Setting the strain normal to the plane of Mg2TeSe (I-42d) through the choice of biaxial strain in the (001) plane

Using MACE with MACE-MPA-0, we change the biaxial strain in the (001) plane for Mg2TeSe (I-42d) until its strain normal to the plane lies within 0.30 % of -3.38 %. You can run the calculation at -2.4, -1.2, +1.2 and +2.4 %, but at no other setting.

The first run, at -1.2 %, gives 1.61 %. The value so far is too high. Since a crystal that is stretched in a plane usually gets thinner across it, the next setting is +1.2 %, which gives -1.65 %. From a straight line through the last two points, the target lies at about +2.5 %. At +2.4 %, the nearest available setting, the run gives -3.34 %. The result is close enough to -3.38 %, and the search ends here.